We want a crystal among 13 crystals that contain zirconium whose volume per atom is 23.4 Å³ to within 0.5 Å³. Each candidate is calculated separately with LDA in SIESTA 5.4.2. The table lists the known mean atomic mass of every candidate.

```
candidate   structure  mean atomic mass (u)
ZrHf2NbO8        C222                  55.8
ZrSiC2         P6_3mc                  35.8
Zr2TiWSi4        Pmm2                  65.8
ZrHfSi2O8         I-4                  37.8
ZrTi2VSi8        Pmm2                  38.5
ZrTiSe4         P-4m2                  75.8
ZrZnNi4         F-43m                  65.2
ZrHf3Se3S5         Pm                  85.3
ZrGeO4         I4_1/a                  38.0
Sr2ZrPdO6       Fm-3m                  46.9
ZrMoTe2Se2         Pm                 100.1
ZrTaNbN3         C2/m                  67.9
Zr3Sn           Pm-3n                  98.1
```

The choice follows a trend from earlier results for crystals that contain zirconium: where the mean atomic mass is higher, the volume per atom is mostly larger as well.

1. For ZrHf3Se3S5, the first candidate, the calculated volume per atom is 21.5 Å³.
2. The last result is below the target, so Zr3Sn follows, whose mean atomic mass of 98.1 u is higher. It yields 21.2 Å³.
3. The result for Zr3Sn moved away from the target, against the rule of thumb, so the mean atomic mass is not all that counts. The search continues. Since the value falls short of the target, we pick ZrMoTe2Se2, with a higher mean atomic mass of 100.1 u. Its result is 23.5 Å³.

This crystal is the match, and the search concludes.